The task was to find, among 11 crystals that contain oxygen, one whose band gap was 1.318 eV within 0.200 eV. Candidates were calculated one at a time with PBE+D3 in Quantum ESPRESSO. The structures had been relaxed beforehand with PBEsol.

The known mean atomic mass of all candidates is given below.

| candidate | structure | mean atomic mass (u) |
|---|---|---|
| SrCaO2 | P4/mmm | 40 |
| Ag2CO3 | P2_1/m | 46 |
| Mg2SiO4 | spinel | 20 |
| AlGaO3 | R32 | 29 |
| SrGe2PbO6 | P4/mmm | 54 |
| Ba2AgIO6 | Fm-3m | 61 |
| InGaZnO4 | R3m | 45 |
| Ba5CdO6 | Pmmm | 75 |
| CsCuO2 | Cmcm | 57 |
| Li5SbO | F-43m | 25 |
| SiGeO4 | Cmmm | 27 |

In earlier results for crystals that contain oxygen, the band gap was mostly smaller when the mean atomic mass was higher. The candidates were chosen with this in mind. The first candidate was SrCaO2, with a band gap of 3.347 eV. To bring the value down, we picked CsCuO2, with a higher mean atomic mass of 57 u, and obtained 1.074 eV. A linear estimate from the last two results gave a mean atomic mass of about 55 u. The closest remaining candidate was SrGe2PbO6 (54 u), which gave 0.000 eV. For SrGe2PbO6, the value went the wrong way, which showed that the mean atomic mass was not the only factor. We carried on. Since the result was too low, we chose InGaZnO4, with a lower mean atomic mass of 45 u. It gave 1.278 eV. This was the crystal the search had been looking for, found after four runs.